Which biaxial strain in the (010) plane gives CoNiSi2 (Pmc2_1) a mean nearest-neighbour distance of 2.268 Å, within 0.002 Å? Calculations with PBE in VASP will tell us. Our options for the calculation are -1.5, 0, +1.5 and +3 %. Any answer has to be one of these.

At +3 %, the first calculation comes out at 2.299 Å. We are too high at this point. The physics helps here: stretching a crystal usually moves its atoms apart. So we move to +1.5 %, and that gives 2.289 Å. Put a straight line through the last two results and it crosses the target around -1.7 %. The closest setting on offer is -1.5 %, which gives 2.268 Å. Close enough to 2.268 Å, and the search ends after three runs.

All the runs just described are collected below, in the order they were carried out.

| strain (%) | mean nearest-neighbour distance (Å) |
|---|---|
| 3 | 2.299 |
| 1.5 | 2.289 |
| -1.5 | 2.268 |